The question here is which of 9 cobalt-doped crystals that contain oxygen has a gap between filled and empty levels of 0.26 eV, within 0.03 eV. The gap between filled and empty levels is calculated with PBE in VASP 6.6.1, for one candidate at a time. The table below gives the distance to the site's neighbours of every candidate, taken from earlier calculations.

| candidate | crystal structure | defect | mean distance to neighbours (Å) |
|---|---|---|---|
| Cu2O | Pn-3m | Co-doped, cell of 24 atoms | 1.839 |
| InFeO3 | R32 | Co-doped, cell of 40 atoms | 2.065 |
| BaHfFe2O6 | R3 | Co-doped, cell of 30 atoms | 2.102 |
| LiRhO2 | Fd-3m | Co-doped, cell of 32 atoms | 2.166 |
| MgCO3 | R-3c | Co-doped, cell of 40 atoms | 2.132 |
| BiFeO3 | R3c | Co-doped, cell of 30 atoms | 2.058 |
| Na3CuO2 | R-3c | Co-doped, cell of 24 atoms | 1.756 |
| ZnAl2O4 | spinel | Co-doped, cell of 28 atoms | 1.951 |
| NaLi7O4 | P-43m | Co-doped, cell of 48 atoms | 2.240 |

Earlier results for cobalt-doped crystals that contain oxygen show that those with a larger distance to the site's neighbours mostly have a smaller gap between filled and empty levels. This guides the choice among the candidates.

Taking Co-doped BaHfFe2O6 as the first candidate, we obtain a gap between filled and empty levels of 0.00 eV.

To raise the result, a crystal with a smaller distance to the site's neighbours is chosen, namely Co-doped BiFeO3 at 2.058 Å, and it yields 0.00 eV.

This is too low, so a crystal with a smaller distance to the site's neighbours comes next: Co-doped Cu2O, whose distance to the site's neighbours is 1.839 Å. It gives 0.24 eV.

This is the crystal that was sought, and the search ends here.